# Selection by ionisation energy from films that contain silicon

This section searches 11 films that contain silicon for an ionisation energy of 5.014 eV ± 0.200 eV. Calculations use HSE06@PBE in GPAW 26.7.0, one candidate at a time. All structures had been relaxed beforehand using r2SCAN.

Earlier calculations give the following band gap for each candidate.

```
candidate,crystal structure,film,band gap (eV)
SnSiO4(110),C222_1,5.1 Å,4.519
Li2SiO3(110),Cmc2_1,4.7 Å,5.442
LaTaSiGeO8(100),I-4m2,6.9 Å,4.824
Si3Ge(110),Pmma,"6.9 Å, H-capped",2.527
SiC(10-10),wurtzite,"5.3 Å, H-capped",4.476
Si2SnN4(010),P2_1/m,7.6 Å,1.135
Si4GeSn(11-20),P3m1,"8.1 Å, H-capped",1.791
NaLiSiH6(110),F-43m,10.0 Å,2.876
Si3N4(0001),P6_3/m,7.3 Å,3.358
SiO2(100),rutile,4.2 Å,6.701
ZrSiGe2O8(100),Cmmm,9.3 Å,2.733
```

The choice of the next candidate follows a trend seen in earlier results for films that contain silicon: a larger band gap mostly comes with a higher ionisation energy.

Candidate 1: Si3Ge(110), result 5.788 eV.

This is too high, so a crystal with a smaller band gap is next: Si4GeSn(11-20), with 1.791 eV. It gives 5.004 eV.

Search complete: this crystal meets 5.014 eV.